Task: among 12 crystals that contain magnesium, find one with an effective hole mass of 1.89 mₑ (tolerance 0.10 mₑ). Method: LDA, in SIESTA 5.4.2, one candidate per run. All structures were first relaxed with PBEsol. For each candidate, the band gap is already available from earlier calculations:

```
candidate,band gap (eV)
MgPb3Te2Se2 (P3m1),0.711
MgZn3Te4 (P6_3mc),1.460
Mg2Zn4Te3S3 (P3m1),0.697
Mg4Si2GeSnO12 (P1),2.781
MgZnCdHgS4 (P3),1.147
Mg2ZnO3 (P-3m1),3.165
Mg3ZnGe4O12 (C2),2.304
Mg5CdO6 (Cm),2.088
Mg3Zn3Cd4Hg2S12 (P31m),1.333
MgZn2O3 (Cmc2_1),1.642
Mg2SiSnO6 (R3),3.464
MgGaInO4 (Imma),2.168
```

For crystals that contain magnesium, earlier results indicate that band gap and effective hole mass mostly rise together: a larger band gap usually means a larger effective hole mass. The next candidate is picked on this basis. Starting with MgZnCdHgS4, the effective hole mass comes out as 0.36 mₑ. The result falls short of the target. Next: Mg3ZnGe4O12, whose band gap is larger (2.304 eV). Result: 1.96 mₑ. This crystal is the one sought, and the search ends.